Target: maximum atomic spin moment of FeNi2Pt (Pmmm) at 2.60 μB ± 0.01 μB. Variable: biaxial strain in the (001) plane. Method LDA, program VASP. Runs are available only at -2.4, -1.2, 0, +1.2 and +2.4 %.

First run at 0 % gives 2.65 μB.

Above target, direction unknown from one point. Second run at −2.4 % gives 2.60 μB. This is within the tolerance around the target of 2.60 μB, so the search ends here after two runs.